We look for the biaxial strain in the (010) plane that brings the in-plane stress of Sn2AsBr (Pmn2_1) to 0.51 GPa, to within 0.10 GPa, with rev-vdW-DF2 calculations run in VASP 6.6.1. You can run the calculation at -2, -1, +1 and +2 %, but at no other setting.

We start at -2 % and obtain -1.14 GPa. The value so far is too low. Since more stretching needs more tensile stress, the next setting is +1 %, which gives 0.49 GPa. That meets the target 0.51 GPa within the tolerance. Search complete after two runs.